## Searching point defects in crystals that contain molybdenum for a target change in volume per atom

The question is which of 14 point defects in crystals that contain molybdenum comes within 0.10 % of a change in volume per atom of 1.53 %. Calculations with MACE-MPA-0+D3(BJ) in MACE 0.3.16 check one candidate at a time. Earlier calculations give the distance to the site's neighbours of each candidate:

```
candidate    crystal structure                      defect  mean distance to neighbours (Å)
Mo2TeSe2S                 P3m1   I-doped, cell of 24 atoms                            2.776
Mo2TeSeS2                 P3m1  Bi-doped, cell of 24 atoms                            2.849
MoSi2                   P6_222                     5.56% P                            2.601
WMoTeSe3                  P3m1  In-doped, cell of 24 atoms                            2.803
Mo4Se5S3                    Cm   W-doped, cell of 24 atoms                            2.505
W2Mo2Se5S3                P3m1  Cr-doped, cell of 36 atoms                            2.386
WMoSe4                   P-6m2   S-doped, cell of 24 atoms                            2.416
W2MoS6                      Cm  Nb-doped, cell of 36 atoms                            2.441
Mo4SeS7                   P3m1                    3.57% Br                            2.627
W3MoTe4Se4                P3m1  Br-doped, cell of 36 atoms                            2.664
WMoSeS3                   P3m1                      25% Bi                            2.985
W3MoSe8                   Pmm2   S-doped, cell of 24 atoms                            2.448
Mo4Te3Se2S3               P3m1  Re-doped, cell of 36 atoms                            2.615
WMo2Si6                   C222                    16.7% Al                            2.624
```

Earlier results on point defects in crystals that contain molybdenum guide the selection. Where the distance to the site's neighbours is larger, the change in volume per atom is mostly larger as well.

We start with W-doped Mo4Se5S3. Its change in volume per atom comes out as 0.48 %.

The value is too low. Next comes Mo4SeS7 with 3.57% Br, with a larger distance to the site's neighbours of 2.627 Å, and it gives 1.56 %.

After two runs, Mo4SeS7 with 3.57% Br gives 1.56 % and meets the target of 1.53 %.